The aim is to find, among 11 point defects in crystals that contain aluminium, one with a maximum gap near the Fermi level of 0.54 eV, to within 0.10 eV. Candidates are calculated one after another with PBE, using GPAW 26.7.0. The distance to the site's neighbours of each candidate is known from earlier calculations:

```
candidate    crystal structure                                           defect  mean distance to neighbours (Å)
Al2AsP                    P3m1                       Te-doped, cell of 36 atoms                           2.6876
Al4InAs2P3                 R3m                        C-doped, cell of 30 atoms                           2.0361
Al4In3As3P4                R3m                       Te-doped, cell of 42 atoms                           2.7340
NaAlAsI                   Fmmm  12.5% Se, +1% biaxial strain in the (010) plane                           2.4912
AlIn2AsP2                 P3m1                       Ge-doped, cell of 24 atoms                           2.5269
AlN                   wurtzite                        O-doped, cell of 36 atoms                           1.9665
AlGaS3                    C2/m                                           25% Ge                           2.3982
Na2LiAlH6                Fm-3m                       Ag-doped, cell of 40 atoms                           1.9672
Al3InO6                     R3                       Zn-doped, cell of 40 atoms                           2.0849
AlIn3O6                     R3                                         16.7% Ge                           2.1139
ScAlGa2N4                P-42m                                            25% C                           2.0629
```

The choice is guided by a trend seen earlier for point defects in crystals that contain aluminium. Those with a larger distance to the site's neighbours mostly show a smaller maximum gap near the Fermi level. For Te-doped Al2AsP, the first candidate, the result is 1.70 eV. Above the target. Next is Te-doped Al4In3As3P4, with a distance to the site's neighbours of 2.7340 Å, which is larger. The calculation gives 0.59 eV. Since this lies within the tolerance, the search ends with this crystal.